This section looks among 15 crystals of four elements for one whose mean nearest-neighbour distance lies within 0.0400 Å of 1.9804 Å. Each candidate was calculated in turn with r2SCAN in VASP. The mean atomic mass of each candidate is already known and is listed below.

| candidate | mean atomic mass (u) |
|---|---|
| In2CuAgSe4 (I-4) | 89.6 |
| Al4SbAs2P (Pm) | 51.3 |
| NaVMnF6 (P4_2nm) | 27.0 |
| MgCdB4H16 (Cmm2) | 8.9 |
| Al5In3As4P4 (P1) | 56.4 |
| LaSc6AlN8 (C2/m) | 34.2 |
| AlIn2SbAs2 (I-4m2) | 88.0 |
| RbScTa2O6 (I-42m) | 58.8 |
| GaIn3Sb3P (Pmm2) | 101.3 |
| Cd2PbTe2Se (Cm) | 127.7 |
| La4BiSbO4 (P4/nmm) | 95.0 |
| KNaBeF4 (P6_3) | 21.0 |
| Rb2CuPbBr6 (Fm-3m) | 92.1 |
| ScZr5VTe2 (Amm2) | 89.7 |
| Ta4V6SiSn (P-3m1) | 98.0 |

For crystals of four elements, earlier results indicate that the mean nearest-neighbour distance is mostly larger where the mean atomic mass is higher. I chose the candidates accordingly.

I began with KNaBeF4, which gave 1.7980 Å. The value was too low. LaSc6AlN8 has a higher mean atomic mass (34.2 u) and gave 2.1543 Å. I estimated the required mean atomic mass at about 27.8 u with a straight line through the last two points. NaVMnF6, at 27.0 u, was the closest match left and gave 1.9922 Å. Its value matches the target of 1.9804 Å within the tolerance, so this is the crystal I was looking for.